Which of 10 crystals of three elements has a band gap of 1.3 eV, within 0.1 eV? To answer this, we calculate the band gap of one candidate after another with PBEsol in FLEUR MaX-R8.1. The table below gives the mean atomic mass of every candidate, which is known beforehand.

| candidate | mean atomic mass (u) |
|---|---|
| LuVO4 (I4_1/a) | 48 |
| MgZn6O7 (C2/m) | 38 |
| CaNi2P2 (I4/mmm) | 44 |
| MgCo6Sn6 (P6/mmm) | 84 |
| Zr2TiN3 (I4/mmm) | 45 |
| Al3GaO6 (R3) | 25 |
| Gd2SeO2 (P-3m1) | 85 |
| Fe2PdPt (I4/mmm) | 103 |
| CuPtGe2 (Pnnm) | 101 |
| Li2ZrN2 (P-3m1) | 27 |

Among crystals of three elements, a higher mean atomic mass has mostly gone together with a smaller band gap in earlier results. We use this tendency to choose among the candidates.

For LuVO4, the first candidate, the band gap is found to be 2.5 eV.

This is too high, so a crystal with a higher mean atomic mass is taken next: Gd2SeO2, with a mean atomic mass of 85 u. It gives 1.3 eV.

This crystal is therefore the one sought, and the search ends here.